This search runs through 15 crystals that contain nickel, one SevenNet-l3i5 calculation in SevenNet 0.13.0 at a time, until a volume per atom of 11.0 Å³, within 0.3 Å³, turns up. The search can draw on the mean atomic mass, known for all candidates and listed below.

```
candidate     structure  mean atomic mass (u)
Ni2ReSn         Heusler                105.58
Al3NiRu            I4mm                 48.14
NiPd2IrSi4           Pm                 72.01
FeNi5             P-3m1                 58.22
MnNiP2            P-3m1                 43.89
Co4NiRu3           Amm2                 74.70
Fe3NiPtRu          P4mm                 87.06
GaNiCuAu          F-43m                 97.23
Hf6CoNi3Si6          Cm                 92.15
Co2NiGe         Heusler                 62.30
AlNiRhIr            R3m                 95.20
Mn2Ni2Te2SeS       P3m1                 74.19
CoNi2AuSi4           Pm                 60.70
TiCrNi2Sb2          R3m                 76.79
Fe2Co3Ni3          P4mm                 58.07
```

Among crystals that contain nickel, a higher mean atomic mass mostly goes with a larger volume per atom, according to earlier results. The search uses this to pick its next candidate. Co2NiGe goes first, with a volume per atom of 11.6 Å³. Too high. We turn to Fe2Co3Ni3, whose mean atomic mass is lower at 58.07 u, and obtain 11.1 Å³. That matches the target of 11.0 Å³, and the search ends after two runs.